Crystals that contain nickel and their volumes per atom: finding the one we needed

Here the task was to find, among 9 crystals that contain nickel, a crystal with a volume per atom of 15.907 Å³ (tolerance 0.200 Å³). We worked through them one by one with LDA calculations in CP2K 2026.2.

For every candidate the mean atomic mass was on hand from the start, listed in the table below.

```
candidate     structure  mean atomic mass (u)
TiNiSi4            Amm2                 36.48
Al4CoNi            R-3m                 37.59
Ni2Sn          P6_3/mmc                 78.70
La2Ni3             Cmce                 90.78
MnNiSb     half-Heusler                 78.46
Co3NiSi8           Cmmm                 38.35
Al2Ni      antifluorite                 37.55
MgNiAs     half-Heusler                 52.64
Y2MgNiCu           Cmmm                 64.87
```

Earlier results for crystals that contain nickel showed that those with a higher mean atomic mass mostly had a larger volume per atom. We used that to guide the choice.

We started with Co3NiSi8, which gave 12.267 Å³. It was too low, so we went for a crystal with a higher mean atomic mass. That was MnNiSb, at 78.46 u, and it came out at 16.026 Å³. So this crystal was the one, and the search ended.